13 crystals of space group P3m1. Looking for a maximum zone-centre phonon frequency without LO shift of 843.72 cm⁻¹ (within 20.00 cm⁻¹). One calculation per candidate, SevenNet-0 in SevenNet.

Mean nearest-neighbour distance of the candidates, from earlier calculations:

| candidate | mean nearest-neighbour distance (Å) |
|---|---|
| Ti2Si3C5 | 1.93 |
| Mn2HgTe2Se | 2.68 |
| Zn3BeS4 | 2.27 |
| VW7N8 | 2.13 |
| Al2Cu2Au3Sn2 | 2.68 |
| ScAl2GaN4 | 1.94 |
| Al3NiAg | 2.50 |
| ZrSiSn2O8 | 1.80 |
| Mn3Cu3Sb2P | 2.50 |
| ZrHfNbN3 | 2.24 |
| KTlSnF6 | 2.20 |
| HfTiNbN3 | 2.18 |
| TiWC | 2.11 |

We pick using a trend seen before in crystals of space group P3m1. Those with a larger mean nearest-neighbour distance mostly have a lower maximum zone-centre phonon frequency without LO shift. The trend is not assumed beyond crystals of space group P3m1. Mn2HgTe2Se first. Result: 186.32 cm⁻¹. This is below the target, so a crystal with a smaller mean nearest-neighbour distance is next: ScAl2GaN4, with 1.94 Å. It gives 780.70 cm⁻¹. From the last two results, a straight line points to a mean nearest-neighbour distance of about 1.86 Å. Ran ZrSiSn2O8 (1.80 Å): 1069.10 cm⁻¹. Linear estimate for mean nearest-neighbour distance: 1.91 Å. Ti2Si3C5 is closest among those left, with 1.93 Å. Value 840.64 cm⁻¹. This crystal is the one we wanted. Search done after four runs.